Which of 9 crystals of space group Pmn2_1 that contain sulfur has a mean nearest-neighbour distance of 2.4116 Å, within 0.0070 Å? Mean nearest-neighbour distance is calculated one candidate at a time with PBEsol in VASP.

The candidates, with mean atomic mass as already known:

```
candidate  mean atomic mass (u)
MgZn2S3                      42
CdTe4S                      109
CrCS                         32
FeTeS                        72
GaAgHg2S4                    88
CdSe4S                       77
MgHg2S3                      87
MgCd2S3                      58
Li2CdSnS4                    47
```

The choice is guided by earlier results for crystals of space group Pmn2_1 that contain sulfur: where the mean atomic mass is higher, the mean nearest-neighbour distance is mostly larger. Start with MgZn2S3. Its mean nearest-neighbour distance is 2.3390 Å. The value lies below the target, and a candidate with a higher mean atomic mass is taken: Li2CdSnS4 (47 u), which gives 2.4131 Å. This is the crystal sought, found after two runs.